Finding a specified effective hole mass among crystals of space group R3m

Which of 14 crystals of space group R3m has an effective hole mass of 6.462 mₑ, within 0.020 mₑ? We answer this by calculating one candidate at a time with mBJ in VASP. All structures come from a preceding relaxation carried out with PBEsol. The table below lists the band gap of each candidate, known from earlier calculations.

| candidate | band gap (eV) |
|---|---|
| AlBAsN | 1.145 |
| TiSi4C5 | 1.521 |
| Al5As3P2 | 2.099 |
| Ge4SnTe2Se3 | 0.432 |
| Zn3Cd2S5 | 2.983 |
| AlGaIn2P4 | 1.780 |
| Si4GeSn3C8 | 1.581 |
| Al4SbAs3 | 1.300 |
| Hf2NiPtSn2 | 0.629 |
| Al3Ga4N7 | 3.431 |
| Al2Ga2InN5 | 1.898 |
| ScAgS2 | 1.928 |
| ZnTe | 2.573 |
| Mg3AlGaO6 | 5.150 |

The choice is guided by earlier results for crystals of space group R3m. In those, crystals with a larger band gap mostly show a larger effective hole mass.

We begin with Zn3Cd2S5. Result: 0.726 mₑ. We are below the target and go to a larger band gap: the calculation for Mg3AlGaO6, with a band gap of 5.150 eV, yields 6.475 mₑ. Hence this crystal is the one we set out to find, and the search ends.